Here is the question. At which pressure does the lattice parameter a of TaNb2VN4 (Pmm2) reach 2.889 Å, within 0.002 Å? We answer it with PET-MAD-S 1.6 calculations in UPET 0.3.1. The catch is that runs exist for 0, 3, 6 and 9 GPa and for nothing in between.

The first run is at 0 GPa. It gives 2.909 Å.

The value came out too high. What we know is that pressure usually shortens the lattice parameters. So 6 GPa is the sensible next step. It gives 2.888 Å.

This meets the target 2.889 Å within the tolerance. No more runs are needed.

An interpolation between the runs puts exactly 2.889 Å at roughly 5.71 GPa.